Using SevenNet-l3i5 in SevenNet 0.13.0, I look for the strain along [11-20] under uniaxial stress at which AlGaIn2N4 (P3m1) reaches a uniaxial stress of 3.0 GPa, within 0.3 GPa. Available settings: -1.6, -0.8, +0.8 and +1.6 %. Calculations at other settings are not possible.

My first run is at -0.8 %. It gives -1.5 GPa. So far the result is too low. Because more stretching needs more tensile stress, the next run used +1.6 %. It gives 2.8 GPa. The value is close enough to 3.0 GPa, so I end the search after two runs.